The task is to find, among 13 crystals of four elements, a crystal whose density is 4.610 g/cm³ within 0.300 g/cm³. Each candidate is computed in turn with PW91 in VASP.

The candidates, with their known mean atomic mass, are:

```
candidate    structure  mean atomic mass (u)
ZrSiGe2O8         Pmmm                    33
W2MoSiGe5           C2                    95
Al2GaInO6           R3                    33
TaPt6SiGe          P-6                   161
VMnCr4O8         F-43m                    32
SrAl2B2S7          R32                    32
Mg2Zn4Se5S        P3m1                    61
GaInAsP            R3m                    73
ZrHfTi2N4         Cmmm                    53
TaNbCN             P-6                    75
AlGa2InO6           R3                    38
Ti3Nb3Al2C4      P-3m1                    44
YAlAsP            Pmm2                    55
```

To guide the choice, we use a trend from earlier results for crystals of four elements: those with a higher mean atomic mass mostly have a higher density. To start, we take ZrSiGe2O8, which gives 5.241 g/cm³. Too high, then. Next is VMnCr4O8, whose mean atomic mass of 32 u is lower, and it yields 4.864 g/cm³. Since this crystal meets the target, the search is complete after two runs.